### Selecting from crystals that contain tantalum by maximum zone-centre phonon frequency without LO shift

The search covers 10 crystals that contain tantalum, and ends when a candidate with a maximum zone-centre phonon frequency without LO shift of 416 cm⁻¹, within 10 cm⁻¹, is found. Each PET-OMat-S calculation is done in UPET 0.3.1. Each candidate's volume per atom is already known from earlier work and is given in the table below.

\begin{tabular}{lr}
\hline
candidate & volume per atom (Å³) \\
\hline
Hf3TaSi8 (C222) & 15.8 \\
ZrTaGe2 (R-3m) & 19.3 \\
Ta2O5 (Pmmn) & 14.1 \\
Ti2TaAl6 (C222) & 16.8 \\
TiTaN (Cmmm) & 13.0 \\
TiTaMoP3 (P3m1) & 15.2 \\
LaTaZn2N4 (I-4m2) & 13.5 \\
TiTa2NbN4 (Pmm2) & 10.7 \\
Ti2Ta2Al5Ni (P4mm) & 15.6 \\
TiTaAl4 (Amm2) & 16.0 \\
\hline
\end{tabular}

The choice is guided by earlier results for crystals that contain tantalum: in these, the maximum zone-centre phonon frequency without LO shift is mostly lower where the volume per atom is larger.

First, Ta2O5 is calculated: 976 cm⁻¹. Too high, so ZrTaGe2 is chosen next for its larger volume per atom of 19.3 Å³. Its result is 244 cm⁻¹. Too low, so Ti2TaAl6 is chosen next for its smaller volume per atom of 16.8 Å³. Its result is 335 cm⁻¹. A straight line through the last two results puts the target at a volume per atom of about 14.6 Å³. Of the candidates left, TiTaMoP3 comes nearest (15.2 Å³), and it gives 413 cm⁻¹. This crystal is therefore the one that was looked for, and no further candidates need checking.